Using VASP with PBEsol, several runs were made to find the strain along [100] under uniaxial stress at which Si9Ge (I-4m2) has a uniaxial stress of 1.3 GPa, allowing a difference of 0.2 GPa. No settings other than -1.6, -0.8, +0.8 and +1.6 % can be used in the calculations.

A first run is made at -1.6 %, and it gives -2.6 GPa. At this stage the value is too low. Since more stretching needs more tensile stress, the search moved to -0.8 %, and the calculation there gave -1.3 GPa. The last two results suggest, using a straight line, that the target lies at about +0.80 %. The run at +0.8 %, the nearest available setting, gives 1.2 GPa. With this value inside the tolerance, the search is finished.